Among 14 crystals that contain cadmium, which has a band gap of 6.15 eV, within 0.20 eV? We calculate the band gap for one candidate after another with GLLB-SC in GPAW 26.7.0. All structures had been relaxed with rev-vdW-DF2 before these calculations were made.

For all candidates, the mean atomic mass is available beforehand:

```json
[
  {"candidate": "CdBi4Te7", "structure": "P-3m1", "mean atomic mass (u)": 153.5},
  {"candidate": "CdSnI4", "structure": "C2/m", "mean atomic mass (u)": 123.1},
  {"candidate": "CdPbO2", "structure": "P4mm", "mean atomic mass (u)": 87.9},
  {"candidate": "ZnCdBr4", "structure": "P2/m", "mean atomic mass (u)": 82.9},
  {"candidate": "CdSnCl4", "structure": "C2/m", "mean atomic mass (u)": 62.2},
  {"candidate": "CdH2O2", "structure": "P-3m1", "mean atomic mass (u)": 29.3},
  {"candidate": "CdSn3O4", "structure": "C2/m", "mean atomic mass (u)": 66.6},
  {"candidate": "CdSiCl6", "structure": "R3", "mean atomic mass (u)": 44.1},
  {"candidate": "CdPb5S6", "structure": "Cmm2", "mean atomic mass (u)": 111.7},
  {"candidate": "CdGeO2", "structure": "Pnma", "mean atomic mass (u)": 54.3},
  {"candidate": "Cd3SnBr8", "structure": "P-6m2", "mean atomic mass (u)": 91.3},
  {"candidate": "ZnCd2F6", "structure": "Immm", "mean atomic mass (u)": 44.9},
  {"candidate": "CdSnI2Br2", "structure": "C2/m", "mean atomic mass (u)": 107.5},
  {"candidate": "CdGe2I6", "structure": "P-3m1", "mean atomic mass (u)": 113.2}
]
```

The choice is guided by a trend seen in earlier results for crystals that contain cadmium: a higher mean atomic mass mostly comes with a smaller band gap.

A first calculation, for CdBi4Te7, yields a band gap of 0.64 eV.

This is too low, so a crystal with a lower mean atomic mass is tried next: CdSiCl6, whose mean atomic mass is 44.1 u. It gives 6.22 eV.

Since this agrees with the target 6.15 eV, the crystal sought has been found.